Candidates with a given minimum direct gap from crystals that contain oxygen

Using HSE06 in VASP 6.6.1, the minimum direct gap is calculated candidate by candidate until one of the 9 crystals that contain oxygen comes within 0.10 eV of 1.57 eV.

Each candidate's formation energy comes from earlier calculations and is shown in the following table.

| candidate | formation energy (eV/atom) |
|---|---|
| KNbO3 (P4mm) | -2.650 |
| Sr2VAlO6 (Fm-3m) | -2.946 |
| Ba2ZrHfO6 (P4/mmm) | -3.517 |
| SrCaO2 (R-3m) | -2.889 |
| LaZnPO (P4/nmm) | -2.035 |
| LaCuO2 (P6_3/mmc) | -2.485 |
| La2MgGeO6 (R-3) | -3.009 |
| HfSiO4 (F-43m) | -3.243 |
| LaAlO3 (cubic perovskite) | -3.496 |

For crystals that contain oxygen, earlier results suggest that the minimum direct gap is mostly smaller where the formation energy is higher. Candidates are chosen with this in mind.

1. The search begins with SrCaO2, which gives 5.20 eV.
2. Too high. The search turns to LaCuO2, whose formation energy of -2.485 eV/atom is higher, and finds 4.02 eV.
3. Since the value is above the target, a candidate with a higher formation energy is chosen: LaZnPO, at -2.035 eV/atom. Its result is 1.51 eV.

The search ends here, since this crystal meets the target of 1.57 eV.